### Crystals of space group P-3m1 and their maximum zone-centre phonon frequencies without LO shift: finding the one we needed

We had 11 crystals of space group P-3m1 and wanted one with a maximum zone-centre phonon frequency without LO shift of 530 cm⁻¹, give or take 20 cm⁻¹. Each candidate took its own PBEsol calculation in the unnamed code, one after the other. From earlier calculations we already had the volume per atom of each candidate, listed below.

| candidate | volume per atom (Å³) |
|---|---|
| Ba3ZrSn2O9 | 14.2 |
| MgPb2SeS2 | 23.8 |
| AgAuPd2Sn2 | 17.6 |
| MnAg2N2 | 11.5 |
| Nb4V2C3 | 12.8 |
| Hf2TiSi3 | 17.6 |
| Co2PdSi6 | 13.5 |
| TiAl2Ru3 | 13.5 |
| Hg3SeS2 | 21.1 |
| LaYO3 | 14.6 |
| Ga3Ag2 | 18.3 |

We relied on a trend from earlier results for crystals of space group P-3m1: a larger volume per atom mostly came with a lower maximum zone-centre phonon frequency without LO shift. The first candidate was MgPb2SeS2, and its maximum zone-centre phonon frequency without LO shift came out as 245 cm⁻¹. To bring the value up, the next pick had a smaller volume per atom. It was Ga3Ag2, whose volume per atom was 18.3 Å³, and the result was 171 cm⁻¹. Ga3Ag2 broke the rule of thumb and moved away from the target, so more than volume per atom was at play. The search went on. With the result below the target, we chose MnAg2N2, which had a smaller volume per atom at 11.5 Å³, and got 560 cm⁻¹. Joining the last two results with a straight line, we put the target at a volume per atom of roughly 12.0 Å³. We took Nb4V2C3, the closest one left at 12.8 Å³, and got 658 cm⁻¹. This time the rule of thumb failed. Nb4V2C3 took us further from the target, so the volume per atom was not all that counted. We kept going. To bring the value down, the next pick had a larger volume per atom. It was LaYO3, whose volume per atom was 14.6 Å³, and the result was 543 cm⁻¹. So LaYO3 met the target, at 543 cm⁻¹.